The aim is to find, among 13 crystals of space group Pmmm, one with an effective electron mass of 0.216 mₑ (tolerance 0.020 mₑ). Each candidate is calculated in turn with PBE in Quantum ESPRESSO 7.5.

The table lists the minimum direct gap for each candidate, from previous calculations.

\begin{tabular}{lr}
\hline
candidate & minimum direct gap (eV) \\
\hline
CsCdIF2 & 2.24 \\
HfSi2SnO8 & 1.75 \\
CsSnI2Cl & 1.81 \\
Ge3SnO8 & 0.77 \\
CsPbI2Cl & 2.45 \\
Y2ScInN4 & 0.65 \\
BaSrZrTiO6 & 2.38 \\
SiGe2SnO8 & 1.41 \\
Sc2AlInN4 & 0.90 \\
NaLi3H4 & 3.50 \\
BaSrHfTiO6 & 2.45 \\
TiSi2SnO8 & 1.38 \\
TiGeO4 & 1.34 \\
\hline
\end{tabular}

For crystals of space group Pmmm, previous results show a trend: larger minimum direct gap, mostly larger effective electron mass. The choice of candidates follows it.

First candidate: CsSnI2Cl, with an effective electron mass of 0.780 mₑ. The result is too high. Y2ScInN4, whose minimum direct gap is 0.65 eV and so smaller, gives 0.198 mₑ. This crystal meets the target within the tolerance. Total: two runs.